Using r2SCAN in GPAW 26.7.0, the biaxial strain in the (10-10) plane was adjusted from run to run to bring the mean nearest-neighbour distance of SiGe3O8 (R-3) to 1.832 Å, within 0.001 Å. The available settings are limited to -3, -2, -1 and 0 %.

The first run, at 0 %, gives 1.847 Å. The value so far is too high. Since stretching a crystal usually moves its atoms apart, the next run used -2 %, which gave 1.832 Å. The result falls within the tolerance, which completes the search.